In search of the right pressure: the band gap of CO2 (Pbcn)

Calculations with DD-r2SCANH, performed in VASP 6.6.1, are used to locate the pressure at which CO2 (Pbcn) has a band gap of 11.701 eV, within 0.020 eV. Relaxation of the crystal structures preceded these calculations and was carried out with HSE06+D3. Within this study, a crystal can be computed at 0, 2, 4 and 8 GPa only.

The first run, at 0 GPa, gives 12.030 eV.
With the extreme setting of the first run giving too high a result, every remaining candidate lay on a single side of it. Of these, 2 GPa was tried next, and the calculation returned 11.742 eV.
That moved in the right direction, though not sufficiently. Continuing to 4 GPa yields 11.643 eV.
This search finds no suitable setting. The results for the neighbouring settings 2 GPa and 4 GPa enclose 11.701 eV, though neither comes within the tolerance. The nearer result belongs to 2 GPa, at 11.742 eV, and a linear interpolation between the pair meets the target at about 2.8 GPa.